# Which of the crystals that contain aluminium has the minimum direct gap we want

So we have 9 crystals that contain aluminium to pick from. Target minimum direct gap: 1.400 eV, tolerance 0.020 eV. Calculations are PBE+D3(BJ) in GPAW, one crystal at a time. One thing to know: the crystal structures came from an earlier relaxation with PBE.

Here's the mean atomic mass of each candidate. That part is known already.

| candidate | structure | mean atomic mass (u) |
|---|---|---|
| AlGa3S6 | Cm | 42.85 |
| Al3As2P | P3m1 | 43.63 |
| GaAlP2 | Pmn2_1 | 39.66 |
| Al6SbAs3P2 | Cm | 47.53 |
| Al2Ga4As3P3 | Cm | 54.21 |
| AlGaInP3 | P3m1 | 50.74 |
| AlGaIn2S6 | R3 | 51.87 |
| AlInS3 | R3c | 47.60 |
| GaAlP2 | P3m1 | 39.66 |

In crystals that contain aluminium, earlier results link the two the other way round. A higher mean atomic mass mostly means a smaller minimum direct gap. We let that steer the choice.

We start with AlGaIn2S6. Its minimum direct gap comes out at 0.842 eV.

Below target. Next is Al3As2P, whose mean atomic mass is lower, at 43.63 u. We get 2.026 eV.

The straight line through the last two results hits the target near 47.99 u in mean atomic mass. Of the crystals left, AlInS3 is nearest, with 47.60 u. It comes out at 1.494 eV.

Above target. Next is AlGaInP3 (P3m1), whose mean atomic mass is higher, at 50.74 u. We get 1.050 eV.

So the search ends without a match. From what we have seen, and from the rule we used, the right crystal would have its mean atomic mass between 47.60 u and 50.74 u. No remaining candidate has that. The closest was AlInS3, with 1.494 eV.